Candidates: 12 films with (11-20) faces that contain silver. Wanted: a surface energy of 1.44 J/m², allowing 0.02 J/m². Each is calculated in turn with EAM in LAMMPS 22 Jul 2025.

The candidates and their mean nearest-neighbour distances, known from earlier runs:

| candidate | crystal structure | film | mean nearest-neighbour distance (Å) |
|---|---|---|---|
| AlCuAg(11-20) | P3m1 | 7.0 Å | 2.622 |
| Al6Ag(11-20) | R-3 | 3.8 Å | 2.701 |
| CoAg(11-20) | R-3m | 4.0 Å | 2.563 |
| Ag6Au(11-20) | R-3 | 11.4 Å | 2.803 |
| AlCuAg2(11-20) | P3m1 | 7.1 Å | 2.663 |
| Ag3Au(11-20) | R-3m | 5.9 Å | 2.761 |
| CoCu2Ag(11-20) | P-6m2 | 3.9 Å | 2.509 |
| AgAu2Pd(11-20) | P-6m2 | 4.3 Å | 2.670 |
| Cu4Ag3Pt(11-20) | R3m | 4.1 Å | 2.576 |
| NiAg(11-20) | WC type | 6.7 Å | 2.543 |
| Al3Cu3Ag(11-20) | R3m | 6.9 Å | 2.614 |
| Ag(11-20) | P6_3/mmc | 4.3 Å | 2.772 |

For films with (11-20) faces that contain silver, a larger mean nearest-neighbour distance has mostly gone with a lower surface energy in earlier results. This guides the choice here. Run 1: Ag3Au(11-20), with a surface energy of 1.09 J/m². Going to a smaller mean nearest-neighbour distance because the value is too low: CoAg(11-20), mean nearest-neighbour distance 2.563 Å, result 1.43 J/m². This is the crystal sought (target 1.44 J/m²). Search stopped after two runs.